The task is to find the share of Ag replaced by Li at which the volume per atom of AgBr (rock salt) reaches 22.81 Å³, within 0.10 Å³. Calculations with PBEsol in Quantum ESPRESSO answer this. Calculations are available only at 0, 25, 75 and 100 %.

The starting point is 75 %. There the value is 21.23 Å³. This is below the target. A second point is needed to see the trend. At 0 % the value is 22.85 Å³. This value is close enough to the target. The search is complete. Interpolation between the runs puts exactly 22.81 Å³ at about 1.9 %.